I looked for the thickness of a film with (001) faces at which LaBiO4 (C2/c) has an electron affinity of 5.08 eV, within 0.02 eV. The runs used PBEsol in the unnamed plane-wave code. Keep in mind that the settings are limited to 4.1, 6.2, 8.3 and 10.3 Å.

I began with a run at 10.3 Å. It came out at 5.17 eV.

The first run used a setting at one end of the range, and its value was too high. So only settings on one side are left. Next I tried 6.2 Å. It gives 4.70 eV.

6.2 Å and 10.3 Å give results on either side of the target. So I went to 8.3 Å in between, which gave 5.09 eV.

This lies within the tolerance of the target. The search took three runs.